## Finding a crystal with a given effective electron mass among crystals of four elements

Which of 9 crystals of four elements has an effective electron mass of 0.310 mₑ, within 0.020 mₑ? We calculate the effective electron mass one candidate at a time with PBEsol in VASP.

From earlier calculations, the band gap of every candidate is already known:

| candidate | structure | band gap (eV) |
|---|---|---|
| HfSi2GeO8 | C222 | 3.5 |
| ZnSiSbP | I2_12_12_1 | 0.4 |
| Mg4HfSnO8 | C2/m | 3.1 |
| ZrHf2GeO8 | C222 | 4.0 |
| CaMgC2N4 | C2/m | 3.5 |
| ScAl2Ga2N5 | R3m | 2.6 |
| CsRbPb2Br6 | P4/mmm | 1.4 |
| ZrSi3Ge2N8 | C2 | 1.8 |
| YSc2In2N5 | C2/c | 1.5 |

The choice is guided by earlier results for crystals of four elements: where the band gap is larger, the effective electron mass is mostly larger as well.

We start with HfSi2GeO8, which gives 0.543 mₑ.

The value lies above the target. Next is ScAl2Ga2N5, whose band gap of 2.6 eV is smaller, and it gives 0.238 mₑ.

The linear estimate from the last two results is a band gap of about 2.8 eV. Mg4HfSnO8, with 3.1 eV, is nearest among those left and gives 0.355 mₑ.

The search ends without a match. Going by the results so far and the rule that guided the search, the wanted crystal should have a band gap between 2.6 eV and 3.1 eV, but none of the untried candidates falls in that range. The closest result came from Mg4HfSnO8, at 0.355 mₑ.